Finding the biaxial strain in the (0001) plane at which ScZnInO4 (R3m) reaches a set density

Aim: find the biaxial strain in the (0001) plane at which the density of ScZnInO4 (R3m) reaches 5.404 g/cm³, within 0.010 g/cm³. Calculations with PBEsol in VASP 6.6.1 answer this. Runs are possible only at 0, +1, +2 and +3 %.

The search starts at +2 %. The result is 5.327 g/cm³. The value is too low. We know that stretching a crystal usually lowers its density. So we move to +1 %. The result is 5.383 g/cm³. The last step went the right way, but not far enough. The next run is at 0 %. It gives 5.443 g/cm³. The target 5.404 g/cm³ falls between two neighbouring settings, 0 % and +1 %. Neither result is within the tolerance. The search stops here. The nearest result comes from +1 % and is 5.383 g/cm³. Interpolating linearly, the target would be reached at about +0.6 %.